The goal is an elastic constant C13 of 23.2 GPa, within 3.0 GPa, among 13 crystals of space group R3m. The candidates are calculated one by one with PET-MAD-S 1.6 in UPET.

Earlier calculations already give the mean nearest-neighbour distance of each candidate, as listed in the table below.

| candidate | mean nearest-neighbour distance (Å) |
|---|---|
| Al3Ga4As4P3 | 2.3994 |
| Zn4CdTe2S3 | 2.4092 |
| In5As2P2N | 2.4594 |
| TaRe3Te4S4 | 2.4946 |
| YSc3GaN5 | 2.2404 |
| Hg2AsI | 2.6890 |
| AlGa5InSb7 | 2.6677 |
| GaIn4Sb2P3 | 2.5832 |
| HfTaSiC | 2.3383 |
| BaAsH | 1.9889 |
| CsRbSI3Br3 | 2.8984 |
| Si6SnC7 | 1.8969 |
| Mg4CdS5 | 2.4598 |

Since earlier results for crystals of space group R3m show that those with a larger mean nearest-neighbour distance mostly have a lower elastic constant C13, we let the mean nearest-neighbour distance guide which candidate comes next.

The search begins with TaRe3Te4S4, at 37.5 GPa. That is too high, so a crystal with a larger mean nearest-neighbour distance is next: GaIn4Sb2P3, whose mean nearest-neighbour distance is 2.5832 Å. It gives 32.9 GPa. From a straight line through the previous two points, the target should correspond to a mean nearest-neighbour distance near 2.7700 Å. Hg2AsI, with 2.6890 Å, is the closest candidate left and comes out at 10.1 GPa. A linear estimate based on the last two results points to a mean nearest-neighbour distance of about 2.6282 Å. Among the candidates still open, AlGa5InSb7 (2.6677 Å) is nearest, giving 24.4 GPa. With this result the search is complete, as this crystal is the one we set out to find.